The aim is to find the biaxial strain in the (110) plane at which NiAg2Sn (P4/nmm) has a density of 9.707 g/cm³ (tolerance 0.020 g/cm³). Calculations were run with PET-MAD-S 1.6 in UPET 0.3.1. The available settings are limited to 0, +1, +2 and +3 %.

At 0 %, the starting point, the result is 9.811 g/cm³.

The value so far is too high. Since stretching a crystal usually lowers its density, the next run used +2 %, which gave 9.673 g/cm³.

With 0 % and +2 % on either side of the target, +1 % is chosen in between, yielding 9.750 g/cm³.

Between the neighbouring settings +1 % and +2 % the result passes through 9.707 g/cm³, but no available setting lands within the tolerance. The best is +2 %, which gave 9.673 g/cm³. By linear interpolation the target would be reached at about +1.6 %.